Goal: find the pressure at which VAsBr (Cmmm) has a maximum atomic spin moment of 1.855 μB within 0.005 μB, using r2SCAN calculations in the unnamed plane-wave code. Prior to these calculations, PBEsol was used to relax the structures. Sampling is restricted to 0, 1, 2, 3 and 4 GPa, with nothing in between.

Starting at 0 GPa yields 1.952 μB. Starting from an extreme setting gave a value that was too high. That leaves settings on one side only, and 1 GPa comes next, with a result of 1.928 μB.

Following a straight line through the last two runs leads to about 4.0 GPa. At 4 GPa, nearest to that, the result is 1.858 μB. The target of 1.855 μB is met within the tolerance, and the search is complete after three runs.

All runs described above are listed below in the order in which they were made.

```
pressure (GPa)  max. spin moment of an atom (μB)
0                                          1.952
1                                          1.928
4                                          1.858
```